## Determination of the biaxial strain in the (001) plane that sets the minimum direct gap of InP (zinc blende)

This search looks for the biaxial strain in the (001) plane that gives InP (zinc blende) a minimum direct gap of 0.440 eV, allowing 0.004 eV. All runs are done in FLEUR with LDA. All calculations start from structures relaxed earlier with PBEsol. The available settings are restricted to -0.75, 0, +0.75 and +1.5 %.

The search starts at 0 %, which gives 0.431 eV. This is below the target. One run does not show which direction raises the value, so a second run is made at -0.75 %. It gives 0.440 eV. This meets the target of 0.440 eV within the tolerance, and the search is complete after two runs.